The task is to find, among 9 crystals of three elements, a crystal whose minimum direct gap is 6.425 eV within 0.100 eV. Each candidate is computed in turn with LAK in VASP 6.6.1. All geometries come from an earlier relaxation with PBE+D3(BJ). Already available for each candidate is its mean atomic mass, as listed here.

| candidate | mean atomic mass (u) |
|---|---|
| WSeS (P6_3mc) | 98 |
| ZrHfI8 (P2) | 128 |
| ZrHfCl8 (P2) | 55 |
| ZrHfBr8 (P2) | 91 |
| MgSnO2 (P4mm) | 44 |
| ZrPtSe4 (P2/m) | 100 |
| TiSn4S10 (C2/m) | 56 |
| HfSnSe4 (P-3m1) | 102 |
| ZrHfF8 (P2) | 42 |

Among crystals of three elements, earlier results show that the minimum direct gap is mostly smaller where the mean atomic mass is higher. This rule guides the search. We begin with ZrHfI8 and obtain 2.230 eV. To bring the value up, the next candidate has a lower mean atomic mass: TiSn4S10 (56 u). It returns 1.096 eV. Contrary to expectation, TiSn4S10 takes us further from the target, a sign that mean atomic mass is not all that counts. We continue searching. To bring the value up, the next candidate has a lower mean atomic mass: ZrHfF8 (42 u). It returns 6.393 eV. That result matches the target of 6.425 eV, and the search stops after three runs.